To find which of 10 crystals that contain sodium has a Debye temperature within 8.00 K of 326.44 K, I calculated the candidates in turn with PET-OMat-S, using UPET 0.3.1.

I already had the mean atomic mass for all of them:

| candidate | mean atomic mass (u) |
|---|---|
| NaTiNCl (R3m) | 30 |
| Na2NiAs2 (Cmcm) | 51 |
| Na3P (P6_3/mmc) | 25 |
| Na4SrSe2I2 (P4/mmm) | 66 |
| NaScInHg (P4/nmm) | 96 |
| NaLiPd6 (C2/m) | 84 |
| NaLiCl2 (P4/mmm) | 25 |
| NaYNi4Si2 (P-6m2) | 50 |
| K2Na2PCl (Pmn2_1) | 32 |
| Na3SbSe3S (R3m) | 57 |

From what we already know about crystals that contain sodium, a lower Debye temperature usually comes with a higher mean atomic mass. That guided the next pick.

For Na3SbSe3S, my first calculation, I got 155.57 K. As the last result was too low, the search moved to a lower mean atomic mass and took Na3P (25 u), giving 329.13 K. So this is the crystal I was looking for, and I stopped after two runs.